Searching crystals of space group P2/c for a target formation energy

We search 9 crystals of space group P2/c for one with a formation energy of −1.776 eV/atom, within 0.100 eV/atom. Each candidate is calculated in turn with PBE in CP2K 2026.2.

Earlier calculations give the volume per atom for every candidate, as listed here.

<table>
<tr><th>candidate</th><th>volume per atom (Å³)</th></tr>
<tr><td>ScTaO4</td><td>11.8</td></tr>
<tr><td>WGeO4</td><td>14.5</td></tr>
<tr><td>GeSn</td><td>24.5</td></tr>
<tr><td>LaTaO4</td><td>14.0</td></tr>
<tr><td>LaSiGe</td><td>23.4</td></tr>
<tr><td>YNbO4</td><td>12.5</td></tr>
<tr><td>NbSnO4</td><td>13.1</td></tr>
<tr><td>YTaO4</td><td>12.5</td></tr>
<tr><td>ZrTiO4</td><td>13.2</td></tr>
</table>

Earlier work on crystals of space group P2/c shows that their formation energies mostly grow with their volumes per atom, so the volume per atom of a candidate is a fair guide to its formation energy.

For LaSiGe, the first candidate, the formation energy is −0.628 eV/atom. Since the value is too high, we move to WGeO4, which has a smaller volume per atom (14.5 Å³). The result is −1.816 eV/atom. This is the crystal we were after, which ends the search after two runs.